The task is to find which of 14 crystals of space group R3m reaches a bulk modulus of 81.4 GPa ±6.0 GPa. Candidates are run one by one with MACE-MPA-0 in MACE. Each candidate's mean nearest-neighbour distance, from earlier calculations:

| candidate | mean nearest-neighbour distance (Å) |
|---|---|
| Y2Sc2GaN5 | 2.295 |
| InBSbN | 1.888 |
| Al3CuAg | 2.690 |
| VWC2 | 1.950 |
| Cd7Se2S5 | 2.596 |
| AlGaIn2Cd2O8 | 2.043 |
| GaInSbN | 2.199 |
| LiInTe2 | 2.749 |
| In5As4N | 2.522 |
| MgHg4S5 | 2.561 |
| CsScPBr | 2.953 |
| InB6Sb5P2 | 2.213 |
| ErTlTeSe | 3.064 |
| MnSbO3 | 2.012 |

For crystals of space group R3m, previous calculations show mean nearest-neighbour distance and bulk modulus mostly moving in opposite directions: a larger mean nearest-neighbour distance, a lower bulk modulus. The choice follows from that. I started with InB6Sb5P2. Its bulk modulus comes out as 50.1 GPa. Too low. A smaller mean nearest-neighbour distance should help, so the next candidate is MnSbO3, with a mean nearest-neighbour distance of 2.012 Å. It gives 81.1 GPa. So this one matches 81.4 GPa, and the search ends here.